Sought: the biaxial strain in the (001) plane that brings the volume per atom of ZrTiPd2Si4 (Pm) to 15.680 Å³, within 0.006 Å³. Each run uses r2SCAN in VASP 6.6.1. Runs are restricted to -1.5, -0.75, 0, +0.75 and +1.5 %, and the search is confined to these settings.

First, 0 %: the run gives 15.662 Å³.

It is known that stretching a crystal usually gives it more volume. Because the current value is too low, the next run used +0.75 % and obtained 15.694 Å³. No available setting meets the tolerance. The target of 15.680 Å³ falls between the results of the adjacent settings 0 % and +0.75 %, with +0.75 % the closer at 15.694 Å³. By linear interpolation the target would be reached at about +0.42 %.